The question here is at which biaxial strain in the (001) plane the density of Nb2CrWN4 (Amm2) reaches 9.46 g/cm³, within 0.03 g/cm³. We answer it with PET-OMat-S calculations in UPET. Keep in mind that calculations can be run only at -2, -1, 0, +1 and +2 %, so the answer has to be one of these settings.

Our starting point is 0 %, which gives 9.67 g/cm³. The result so far is too high, and stretching a crystal usually lowers its density. On that basis the search continues with +2 %, which returns 9.40 g/cm³. The runs at 0 % and +2 % fall on either side of the target. We therefore run at +1 %, between them, and get 9.54 g/cm³. This search finds no suitable setting. The results for +1 % and +2 % lie on opposite sides of 9.46 g/cm³, and neither is within the tolerance. The nearer is +2 %, at 9.40 g/cm³. If the result changes linearly between them, the target corresponds to about +1.6 %.